To find a crystal with a Debye temperature of 400.1 K (within 20.0 K) among 13 crystals of four elements, I ran GFN1-xTB calculations in tblite, one candidate after another. The table below gives the mean nearest-neighbour distance for each candidate, taken from earlier calculations.

| candidate | mean nearest-neighbour distance (Å) |
|---|---|
| Si3Ge3SnC (R3m) | 2.21 |
| Al7InAs3P5 (Cm) | 2.39 |
| Al4Ga2AsP5 (Cm) | 2.40 |
| Al3Ga3As4P2 (P1) | 2.40 |
| Si3Ge2SnC2 (Cmm2) | 2.11 |
| B5SbAs2P2 (Imm2) | 2.03 |
| AlGa3In6P10 (C2) | 2.49 |
| TiSi8SnC10 (R3m) | 1.93 |
| Al3GaIn6P10 (C2) | 2.49 |
| AlGa5As5P (Pm) | 2.46 |
| GaInAsP (P3m1) | 2.48 |
| Al3Ga2As4P (Imm2) | 2.42 |
| Al2Ga4As3P3 (P3m1) | 2.43 |

Within crystals of four elements, earlier results point to a lower Debye temperature for those with a larger mean nearest-neighbour distance in most cases, so I used that as a guide. The first candidate was AlGa3In6P10, with a Debye temperature of 309.4 K. That is too low, so the next candidate had a smaller mean nearest-neighbour distance: Al7InAs3P5, at 2.39 Å. It gave 369.2 K. Too low, so I moved to a crystal with a smaller mean nearest-neighbour distance, namely Si3Ge2SnC2 (2.11 Å), which gave 419.0 K. So this is the crystal in question, and the search ended after three runs.